**Finding the pressure that gives K2ZrMoO6 (P4/mmm) a target mean nearest-neighbour distance**

The aim here is to find the pressure at which K2ZrMoO6 (P4/mmm) has a mean nearest-neighbour distance of 2.128 Å, within 0.001 Å, using PBEsol calculations in SIESTA 5.4.2. Runs are possible at 0, 2, 4, 6 and 8 GPa and at no other setting.

A first calculation at 0 GPa returns 2.135 Å. At this point the result is too high. It is known that pressure usually brings the atoms closer together, so the search moves to 4 GPa, obtaining 2.121 Å. A straight line through the last two runs reaches the target at about 2.0 GPa. The nearest available setting is 2 GPa, which gives 2.128 Å. With this value inside the tolerance, the workflow finishes.